# Which of the crystals that contain nitrogen has the wanted density

Goal: a density of 6.730 g/cm³, within 0.400 g/cm³, among 11 crystals that contain nitrogen. The density comes from r2SCAN+D3(BJ)-ATM calculations in the unnamed plane-wave code, one candidate at a time.

The candidates and their known mean atomic masses are:

| candidate | structure | mean atomic mass (u) |
|---|---|---|
| ZnH10C10N2Cl4 | P2_1/c | 13.53 |
| Hf3TiN4 | Cmmm | 79.92 |
| In2PN | P-4m2 | 68.66 |
| C4S3N5 | P-1 | 17.85 |
| Al2GaIn2N5 | R3m | 42.34 |
| InBPN | P3m1 | 42.65 |
| Ti2CN | R-3m | 30.44 |
| NbW2CN2 | Cm | 83.44 |
| ScAlIn2N4 | Fmmm | 44.70 |
| Ca2H3NO6 | P-62m | 16.10 |
| H4C9N2O | C2/m | 9.76 |

Earlier results for crystals that contain nitrogen show that those with a higher mean atomic mass mostly have a higher density. This guides the choice of the next candidate. The calculation for InBPN, the first candidate, gives 5.144 g/cm³. Since the value is too low, a higher mean atomic mass is needed. ScAlIn2N4 has 44.70 u and gives 6.614 g/cm³. With this, the crystal that meets the target of 6.730 g/cm³ is found, and the search ends.